## Dependence of the Drude plasma energy of Cu (fcc) on strain along [111] under uniaxial stress, with a search for a set value

At which strain along [111] under uniaxial stress the Drude plasma energy of Cu (fcc) reaches 9.19 eV, within 0.01 eV, is determined below by a series of r2SCAN calculations in the unnamed plane-wave code. The available runs are restricted to the settings 0, +1, +2 and +3 %.

A first calculation at 0 % gives 9.27 eV. Because the initial run was made at the extreme setting and its value was too high, the search could continue in one direction only. At +2 % the value is 9.21 eV. The last two results, joined by a straight line, reach the target at roughly +2.7 %. At +3 %, the nearest available setting, the result is 9.19 eV. This meets the target within the tolerance, and the search is concluded.